**Strain normal to the plane of WMo4As3P2 (Cm) tuned by biaxial strain in the (010) plane**

The question was at which biaxial strain in the (010) plane the strain normal to the plane of WMo4As3P2 (Cm) came to 0.849 %, within 0.200 %. This was answered by PBE calculations in VASP 6.6.1. The runs were limited to -2, -1, +1 and +2 %. No other settings were possible.

A first calculation at +2 % gave -1.575 %.

Since the value was too low and a crystal that is stretched in a plane usually gets thinner across it, the setting was moved to +1 %. That run gave -0.828 %.

A linear estimate placed the target at about -1.2 %. The run was made at -1 % instead, as the nearest possible setting, and gave 0.921 %.

This result was close enough to the target of 0.849 %, within the tolerance, and the search was finished.